The search covers 8 crystals with the rock-salt structure, looking for a volume per atom of 32.80 Å³ within 0.60 Å³. I calculated the volume per atom for one candidate at a time, with PBE+U in VASP.

Before starting, we already had the mean atomic mass for all candidates, given in the following table.

| candidate | mean atomic mass (u) |
|---|---|
| ZrS | 61.6 |
| LuS | 103.5 |
| HoBi | 187.0 |
| MnO | 35.5 |
| CoO | 37.5 |
| GdS | 94.7 |
| LaS | 85.5 |
| FeO | 35.9 |

A helpful pattern from earlier work on crystals with the rock-salt structure is that those with a higher mean atomic mass mostly have a larger volume per atom. We can use that to decide which candidate to try. I started with CoO, which gives 9.57 Å³. Too low, so the next choice is a crystal whose mean atomic mass is higher. That is HoBi, at 187.0 u, and it comes out at 32.72 Å³. This is close enough to the target of 32.80 Å³, so the search ends here, after two runs.